Which of the crystals of space group R-3c that contain oxygen has the wanted volume per atom

Search among 8 crystals of space group R-3c that contain oxygen for one with a volume per atom of 12.53 Å³, with a tolerance of 0.10 Å³. The volume per atom of each candidate is calculated in turn, with SevenNet-l3i5 in SevenNet 0.13.0.

Known mean atomic mass for all candidates:

```
candidate  mean atomic mass (u)
In2O3                        56
NbCuO3                       41
LaAlO3                       43
LuAsO3                       60
Ga2O3                        37
Al2O3                        20
MnCO3                        23
ScInO3                       42
```

Previous data on crystals of space group R-3c that contain oxygen link a higher mean atomic mass to a larger volume per atom in most cases, and that steers which candidate comes next.

Starting with Al2O3, the result is 8.75 Å³.

Too low. Next is In2O3, which has a higher mean atomic mass (56 u), giving 13.27 Å³.

Above target, so the next pick is LaAlO3, whose mean atomic mass, 43 u, is lower. Result: 11.15 Å³.

All three runs are done, and the search stops without a crystal that meets the target of 12.53 Å³. By the rule we followed and the values in hand, the mean atomic mass should lie between 43 u and 56 u. Among the candidates not yet tried, none lies there. Best so far: In2O3, with 13.27 Å³.